## Step by step: screening crystals that contain zinc for their band gap

Which of 13 crystals that contain zinc has a band gap of 0.91 eV, within 0.09 eV? We calculate the band gap with PBE+D2 in Quantum ESPRESSO, one candidate at a time. Before these calculations, the crystal structures had been relaxed with a different method, PBEsol.

For every candidate, the mean atomic mass is already known. The table lists it.

```
candidate    structure  mean atomic mass (u)
MgZnO2            P3m1                  30.4
VZn3        Cu3Au type                  61.8
MgZn5Te6          Pmm2                  93.1
MgZn5S6           Pmm2                  45.3
NbZn3       Cu3Au type                  72.3
MgZnO2            R-3m                  30.4
ZnCdTe2          I-42d                 108.2
ZnGa6SiN8        P-42m                  39.0
MgZn5Se6          Pmm2                  68.8
ZnTe       zinc blende                  96.5
TiZn3       Cu3Au type                  61.0
ZnCdH2F2          Cmmm                  36.3
ZnS        zinc blende                  48.7
```

A useful pattern from earlier results: among crystals that contain zinc, a higher mean atomic mass mostly comes with a smaller band gap. We will use this as a guide.

We start with MgZnO2 (R-3m). The calculation gives 2.68 eV. Too high. The next candidate should have a higher mean atomic mass, so we take NbZn3, at 72.3 u, and get 0.00 eV. From a linear estimate through the last two points, the target lay near a mean atomic mass of 58.1 u. The nearest candidate left was TiZn3, with 61.0 u. Its result was 0.00 eV. Too low. The next candidate should have a lower mean atomic mass, so we take ZnCdH2F2, at 36.3 u, and get 0.91 eV. This lies within the tolerance, so the search ends with this crystal.